### Which shear strain between [100] and [001] brings Mn6ZnGeC2 (P4/mmm) to the wanted maximum atomic spin moment?

We calculate the maximum atomic spin moment of Mn6ZnGeC2 (P4/mmm) with PBEsol in VASP at several values of the shear strain between [100] and [001], and stop when it reaches 2.14 μB within 0.01 μB. At present the workflow accepts just the settings 0, +2.25, +4.5 and +6.75 %.

We begin with a run at 0 %, which gives 2.12 μB. Because the first run starts at the end of the available range and falls short of the target, the search continues only on the remaining side. Setting +4.5 % follows and yields 2.17 μB. By a linear estimate, the target lies at about +1.8 %. The run at +2.25 %, the nearest available setting, gives 2.14 μB. That meets the tolerance, and the search for 2.14 μB ends here.